This search looks for the share of Sr replaced by Ba that brings the band gap of Sr2ZnS3 (Pnma) to 2.221 eV, within 0.010 eV, using PBE in CP2K. The settings open to us are limited to 0, 12.5, 62.5, 87.5 and 100 %.

The first run, at 100 %, gives 2.125 eV.

87.5 % comes next, because the first run, made at an extreme setting, gave too low a value and left settings on one side only. Result: 2.180 eV.

Not far enough yet. The next run, further along at 62.5 %, gives 2.223 eV.

Close enough to 2.221 eV, and the search stops here.